There are 13 crystals that contain tellurium to choose from, and the goal is a mean nearest-neighbour distance of 2.9531 Å within 0.0200 Å. Candidates are calculated in turn with r2SCAN in VASP 6.6.1.

The following list gives the mean atomic mass of each candidate, known in advance.

```json
[
  {"candidate": "Pb4TeSe3 (Pm-3m)", "mean atomic mass (u)": 149.16},
  {"candidate": "Be3CdTe2S2 (Cmm2)", "mean atomic mass (u)": 57.35},
  {"candidate": "Hg3SnTe2Se2 (Pmmm)", "mean atomic mass (u)": 141.70},
  {"candidate": "Sc6VTe2 (P-62m)", "mean atomic mass (u)": 63.99},
  {"candidate": "BeTe (rock salt)", "mean atomic mass (u)": 68.31},
  {"candidate": "Ta3Te4 (P6_3/m)", "mean atomic mass (u)": 150.46},
  {"candidate": "YIn3Te4 (I422)", "mean atomic mass (u)": 117.97},
  {"candidate": "Cd4Te3Se (Amm2)", "mean atomic mass (u)": 113.93},
  {"candidate": "Bi2TeO2 (I4/mmm)", "mean atomic mass (u)": 115.51},
  {"candidate": "Cd8TeSe4S3 (P3m1)", "mean atomic mass (u)": 89.93},
  {"candidate": "Mn4Hg2TeSe5 (P3m1)", "mean atomic mass (u)": 95.28},
  {"candidate": "Ge2As2Te3S2 (Cm)", "mean atomic mass (u)": 82.45},
  {"candidate": "Cd2Hg2Te2SeS (Pmm2)", "mean atomic mass (u)": 124.03}
]
```

For crystals that contain tellurium, earlier results link a higher mean atomic mass to a larger mean nearest-neighbour distance in most cases. This is used to pick the next candidate.

The search begins with Pb4TeSe3, which gives 3.1403 Å.

That is too high, so the next pick has a lower mean atomic mass: Cd2Hg2Te2SeS, with 124.03 u. It gives 2.6719 Å.

A straight line through the last two results puts the target at a mean atomic mass of about 139.12 u. Of the remaining candidates, Hg3SnTe2Se2 comes closest with 141.70 u, and it gives 2.9564 Å.

That result is within the tolerance of the target, so this is the crystal the search was after.